Screening crystals of space group Pmmn that contain carbon for a target density

Among 11 crystals of space group Pmmn that contain carbon, the one with a density of 9.5 g/cm³, within 0.2 g/cm³, was sought by calculating one candidate after another with r2SCAN in VASP.

Each candidate's mean atomic mass, available before the search, appears in the table below.

| candidate | mean atomic mass (u) |
|---|---|
| TiTaC2 | 63.2 |
| RuC2 | 41.7 |
| Zr2SiC | 55.6 |
| NaCN | 16.3 |
| Ti2CN | 30.4 |
| ScTaC2 | 62.5 |
| Nb2SiC | 56.5 |
| ZrNbC2 | 52.0 |
| OsC2 | 71.4 |
| Hf2SiC | 99.3 |
| Ti2SiC | 34.0 |

For crystals of space group Pmmn that contain carbon, previous results indicate that the density is mostly higher when the mean atomic mass is higher, and the search made use of this.

Ti2CN is taken first, and its density comes to 5.1 g/cm³.

The value is too low, which points to a crystal with a higher mean atomic mass, and TiTaC2, whose mean atomic mass is 63.2 u, yields 9.8 g/cm³.

A linear estimate based on the last two results suggests a mean atomic mass of about 61.1 u. The nearest remaining candidate is ScTaC2, at 62.5 u, with a result of 8.8 g/cm³.

Taken together, the results so far and the rule guiding the search place the sought crystal at a mean atomic mass between 62.5 u and 63.2 u. None of the untried candidates falls in that interval, so the search ends here without a match. The nearest result was that of TiTaC2, at 9.8 g/cm³.